The target here is a volume per atom of 21.405 Å³ for Si (diamond), accepted within 0.040 Å³. Runs at different values of the biaxial strain in the (001) plane are calculated with revPBE in SIESTA until one meets it. Only the settings 0, +1, +2 and +3 % can be computed.

At 0 %, the first calculation gives 20.892 Å³. The next setting follows from the fact that stretching a crystal usually gives it more volume. Since the value so far is too low, the run is made at +2 %, and the result is 21.420 Å³. This result is within the tolerance, so the search ends here.